Density of Zr2Hf2CN3 (P3m1) as a function of pressure

The pressure at which the density of Zr2Hf2CN3 (P3m1) equals 10.59 g/cm³, to within 0.01 g/cm³, is found by calculations in Quantum ESPRESSO 7.5 with PBEsol. The calculations are restricted to the settings 0, 1.5, 3 and 4.5 GPa.

A first calculation at 1.5 GPa returns 10.48 g/cm³. The last result is too low, and pressure raises the density. Accordingly, 3 GPa is tried next. It yields 10.54 g/cm³. The linear estimate from the last two runs is about 4.3 GPa. The next run is at the nearest setting, 4.5 GPa, and gives 10.59 g/cm³. The tolerance is met, so no further run is needed.

The table below collects every run described so far, in the sequence in which they were performed.

```
pressure (GPa)  density (g/cm³)
1.5                       10.48
3                         10.54
4.5                       10.59
```